For TiNbN2 (P4/mmm), I searched for the strain along [110] under uniaxial stress that gives a volume per atom of 10.21 Å³, within 0.01 Å³. The runs used PBE in CP2K 2026.2. Any run would have to use one of -1, -0.5, 0, +0.5 and +1 %.

Starting at 0 %, I got 10.25 Å³. The current value is too high. The relevant fact here is that stretching a crystal usually gives it more volume. Following it, the next setting is -0.5 %. That run gives 10.21 Å³. This one is within the tolerance. The search is finished.